Which of 12 crystals of space group Cm has a volume per atom of 12.653 Å³, within 0.600 Å³? Candidates are calculated one at a time, using PBEsol in Quantum ESPRESSO.

For every candidate, the mean atomic mass is already known:

```
candidate	mean atomic mass (u)
CdHg3Te4	153.1
ZrHf2TiO8	52.0
YScGaN3	40.9
Ta3Nb3AsP5	87.6
YSc5InN7	37.6
Y4Sc2GaInN8	46.4
AlInB6N8	19.9
Mg4TeSe2S	51.9
TaVMoO8	41.4
Zn4Te3S	84.5
Si7Ge	33.7
NaTiV2O6	26.9
```

The choice is guided by earlier results for crystals of space group Cm. There, a higher mean atomic mass usually means a larger volume per atom.

The first candidate is CdHg3Te4. Its volume per atom comes out at 34.683 Å³. The result is too high. Next is Mg4TeSe2S, with a lower mean atomic mass (51.9 u). It gives 26.756 Å³. The value lies above the target. A candidate with a lower mean atomic mass is needed. AlInB6N8, at 19.9 u, gives 8.105 Å³. Fitting a straight line to the last two points gives a mean atomic mass of about 27.7 u. NaTiV2O6, at 26.9 u, is the nearest match left. It yields 11.918 Å³. This undershoots. The search turns to YSc5InN7, whose mean atomic mass is higher at 37.6 u. The result is 11.802 Å³. YSc5InN7 breaks the rule of thumb. Its result lies further from the target. So the mean atomic mass is not all that counts. As the value fell short of the target, the next candidate was TaVMoO8, whose mean atomic mass was higher at 41.4 u. The result was 13.243 Å³. This is the crystal sought. The search ends.